This section searches for the strain along [001] under uniaxial stress that brings the density of Na2MgSe2 (Ibam) to 2.97 g/cm³, within 0.01 g/cm³. All runs use PBEsol in GPAW 26.7.0. We can only run the calculations at -2.4, -1.2, 0, +1.2 and +2.4 %.

We begin with a run at 0 %, which gives 3.02 g/cm³. So far the result is too high. We know that stretching a crystal usually lowers its density. This points to +2.4 %, which yields 2.97 g/cm³. This lies within the tolerance of the target, so the search ends after two runs.